Among 9 crystals of space group P4/mmm that contain sulfur, the search is for a crystal with a Fermi velocity of 6.812 ×10⁵ m/s, allowing 0.100 ×10⁵ m/s. Each candidate's Fermi velocity is computed in turn with PBE in Quantum ESPRESSO 7.5. The table below gives the known mean atomic mass of every candidate.

| candidate | mean atomic mass (u) |
|---|---|
| CdSnTeS | 98 |
| CuBiS2 | 84 |
| LiInS | 51 |
| Hf2SN | 101 |
| CaCuS2 | 42 |
| SiH2S | 16 |
| HgSnTeS | 120 |
| CdSnSeS | 86 |
| Zr2SN | 57 |

In crystals of space group P4/mmm that contain sulfur, as earlier calculations show, a higher mean atomic mass mostly coincides with a higher Fermi velocity. The search takes this tendency as its guide.

1. The first calculation, for SiH2S, yields 4.138 ×10⁵ m/s.
2. With the value below the target, Zr2SN is chosen for its higher mean atomic mass of 57 u. Its result is 7.797 ×10⁵ m/s.
3. Linear estimation gives a mean atomic mass of about 46 u for the target. Among the candidates left, CaCuS2 lies nearest at 42 u, and its result is 6.791 ×10⁵ m/s.

This crystal is therefore the one sought, and the search ends here.